**Identification of a crystal with a target density among crystals that contain tantalum**

A crystal with a density of 5.36 g/cm³, within 0.30 g/cm³, was searched for among 15 crystals that contain tantalum. To this end, the density was computed with UPET, using PET-OMat-S, for one candidate at a time. The mean atomic mass of each candidate, which is already known, is listed in the following table.

| candidate | mean atomic mass (u) |
|---|---|
| Ta6GaPb (Pm-3) | 170 |
| ScTaSn2 (Pmn2_1) | 116 |
| TaFe2B4 (Immm) | 48 |
| Li2TaNbO6 (P4/m) | 38 |
| TaNbO4 (Pmmm) | 56 |
| TiTa2Nb2WN6 (P-6) | 72 |
| TaNbAsP (Cm) | 95 |
| Ti4TaC5 (R-3m) | 43 |
| Ta2CoMo (Heusler) | 129 |
| ZrTaC2 (R-3m) | 74 |
| TaAl2Cu (I4/mmm) | 75 |
| Ba2TaBiO6 (R-3) | 76 |
| TaIrSi2 (Pmn2_1) | 107 |
| TaNbCr4C6 (Pmmm) | 46 |
| TiTaAl2 (I4/mmm) | 71 |

Candidates were selected with the help of earlier results for crystals that contain tantalum, which show that a higher mean atomic mass mostly coincides with a higher density. Initially, TaNbO4 was calculated, and its density was found to be 7.70 g/cm³. As the value was too high, Ti4TaC5 was taken next because of its lower mean atomic mass of 43 u. A value of 6.89 g/cm³ was obtained. The value being above the target, the next candidate was Li2TaNbO6, which has a lower mean atomic mass (38 u). It gave 5.45 g/cm³. Agreement within the tolerance was thereby obtained, and the search among the crystals was ended after three runs.